For AlN (wurtzite), we search for the strain along [11-20] under uniaxial stress that gives a band gap of 3.97 eV within 0.01 eV. The calculations use PBEsol in VASP. Calculations are possible at 0, +1, +2 and +3 % and at no intermediate or further settings.

A first calculation at 0 % gives 4.11 eV. A first result above the target at the outermost setting leaves only one direction open. The search therefore turns to +2 % and finds 3.97 eV. This meets the target: at +2 %, the result is 3.97 eV, after two runs in total.